### Search for a target effective hole mass among crystals that contain antimony

The aim is to find, among 8 crystals that contain antimony, one with an effective hole mass of 0.353 mₑ to within 0.020 mₑ. Candidates are calculated one after another using GLLB-SC in GPAW 26.7.0. Before these calculations, all structures had been relaxed using PBEsol.

Each candidate's minimum direct gap, from earlier calculations, appears in the table below.

```json
[
  {"candidate": "OsSb2", "structure": "Pnnm", "minimum direct gap (eV)": 0.969},
  {"candidate": "Ga3SbAsP", "structure": "Imm2", "minimum direct gap (eV)": 0.744},
  {"candidate": "Al5GaSb6", "structure": "P3m1", "minimum direct gap (eV)": 1.026},
  {"candidate": "CaSb2O6", "structure": "P-31m", "minimum direct gap (eV)": 5.845},
  {"candidate": "TiCoSb", "structure": "half-Heusler", "minimum direct gap (eV)": 2.288},
  {"candidate": "Li3Sb", "structure": "Fm-3m", "minimum direct gap (eV)": 3.468},
  {"candidate": "Al2SbAs", "structure": "Pmn2_1", "minimum direct gap (eV)": 1.620},
  {"candidate": "Mg3SbP", "structure": "P3m1", "minimum direct gap (eV)": 1.975}
]
```

For crystals that contain antimony, earlier results indicate that the effective hole mass is mostly larger where the minimum direct gap is larger. This trend guides the choice. The first candidate is CaSb2O6, with a calculated effective hole mass of 4.558 mₑ. Since the result exceeds the target, the next candidate is Al5GaSb6, with a smaller minimum direct gap of 1.026 eV. Its result is 0.203 mₑ. The value is below the target. Moving to a larger minimum direct gap, the search turns to Al2SbAs (1.620 eV), which gives 0.359 mₑ. This crystal is therefore the one sought, and the search ends.